The question was which of 12 crystals that contain oxygen had a minimum direct gap of 2.0 eV, within 0.1 eV. It was answered by PBE calculations in GPAW 26.7.0, one candidate after another. The crystal structures had been relaxed with PBEsol before these calculations. Known values of mean atomic mass for the candidates are listed below.

| candidate | mean atomic mass (u) |
|---|---|
| LaIn2BiO6 (P-3m1) | 67.4 |
| ScAl3O6 (P-3m1) | 22.2 |
| LuScSi2O7 (C2) | 35.3 |
| BaSrZrPbO6 (F-43m) | 61.9 |
| Al2O3 (C2/c) | 20.4 |
| TaAlO4 (I4_1md) | 45.3 |
| Rb2Hf2O5 (P4/mmm) | 67.5 |
| Sr2SnO4 (I4/mmm) | 51.1 |
| HfSiO4 (Cmmm) | 45.1 |
| RbNaH2O2 (Pm) | 23.7 |
| YTaO4 (C2/m) | 55.6 |
| Cd2GeSnO6 (R3) | 51.2 |

The choice of the next candidate was guided by earlier results for crystals that contain oxygen: in these, a higher mean atomic mass was mostly found together with a smaller minimum direct gap.

The search started from LaIn2BiO6, which gave 2.5 eV. The result was above the target, and the next candidate was chosen with a higher mean atomic mass. This was Rb2Hf2O5 (67.5 u), which gave 2.0 eV. This crystal met the target of 2.0 eV and was therefore the one sought.